Target: a lattice parameter a of 6.3079 Å (within 0.0090 Å) for MoH3F3 (R3m). The pressure is varied and each setting is calculated with r2SCAN+rVV10 in VASP 6.6.1. The answer is limited to the computed settings, which are 0, 4, 8 and 12 GPa.

Starting at 0 GPa, the run gives 6.4321 Å. So far the value is too high. It is known that pressure usually shortens the lattice parameters. Accordingly 8 GPa is tried next and yields 6.3049 Å. This satisfies the tolerance. No more settings are tried. The runs, interpolated, place exactly 6.3079 Å near 7.81 GPa.